Target: an effective electron mass of 0.84 mₑ ± 0.01 mₑ for MgHfSi2O7 (C2). The setting varied is biaxial strain in the (010) plane, and each run is an r2SCAN+D3(BJ)-ATM calculation in the unnamed plane-wave code. The available settings are limited to -2.4, -1.2, 0, +1.2 and +2.4 %.

Starting at +1.2 %, the value obtained is 0.66 mₑ. The result is under the target, but one run alone gives no direction. At +2.4 %, the value is 0.60 mₑ. On a straight-line estimate the target falls at about -2.4 %, so the next run is at the nearest setting, -2.4 %. It gives 0.84 mₑ. This is within the tolerance of the target, so the search ends here.